**Screening of crystals of four elements for density**

Which of 11 crystals of four elements has a density of 8.23 g/cm³, within 0.20 g/cm³? To answer this, the density is calculated for one candidate at a time with r2SCAN in VASP.

The table below gives the mean atomic mass of each candidate, which is available in advance.

```
candidate     structure  mean atomic mass (u)
TaNb3N4O4            Cm                 48.31
Al3BSb2As2         Amm2                 60.64
Co2CuPtO4          P2/c                 55.06
BaSr3Zr2O8         Amm2                 50.76
HfTiRu4Si4       P4/mmm                 74.30
HfSi2SnO8            Pm                 40.11
InCu3AgBi         P-6m2                103.72
Ag6SbAsO8           P23                 60.74
Zr2Pb4Sb2O13       Imm2                 69.66
CoNi7Si4Ge4          Pm                 54.54
Lu4Sb2AsP          P2/m                131.16
```

Previous results show a trend within crystals of four elements: a higher mean atomic mass mostly goes with a higher density. The search uses this to choose.

First in line is HfSi2SnO8. Its calculated density is 6.68 g/cm³. The value is below the target. Moving to a higher mean atomic mass, the search turns to Zr2Pb4Sb2O13 (69.66 u), which gives 7.94 g/cm³. From a straight line through the two latest points, a mean atomic mass of about 76.46 u is expected to meet the target. Next comes HfTiRu4Si4, whose mean atomic mass of 74.30 u is the closest available, with a result of 8.13 g/cm³. This crystal is therefore the one sought, and the search ends.